### Selecting one of the crystals of three elements by its density

The question is which of 11 crystals of three elements reaches a density of 3.512 g/cm³ to within 0.200 g/cm³. Candidates are calculated one after another with PBE in the unnamed plane-wave code.

The mean atomic mass of each candidate is already known and is listed below.

\begin{tabular}{lrr}
\hline
candidate & structure & mean atomic mass (u) \\
\hline
Sc2As3Se3 & P-62m & 68.95 \\
HfGa2As2 & P6/mmm & 93.56 \\
TiPd3Ge & Pm-3m & 87.95 \\
PdW2Si5 & Cmmm & 76.82 \\
Ga2FeN2 & P4/mmm & 44.66 \\
MgGa3As3 & Pmmm & 65.46 \\
ZrAl5N6 & P4/mmm & 25.85 \\
Sr4Ta2O & P4/nmm & 104.05 \\
NaTa3O2 & P6/mmm & 99.64 \\
As2CO3 & Pmmm & 34.98 \\
SnPb3Se4 & Cmmm & 132.02 \\
\hline
\end{tabular}

The choice is guided by earlier results for crystals of three elements: in most of them, a higher mean atomic mass is accompanied by a higher density.

1. The search starts with Sc2As3Se3, which gives 5.030 g/cm³.
2. Since the value lies above the target, As2CO3 is chosen for its lower mean atomic mass of 34.98 u. Its result is 3.015 g/cm³.
3. Linear estimate from the last two results: a mean atomic mass of about 43.36 u. The closest candidate left is Ga2FeN2, at 44.66 u, which gives 3.541 g/cm³.

Ga2FeN2 meets the target of 3.512 g/cm³ with 3.541 g/cm³, after three runs.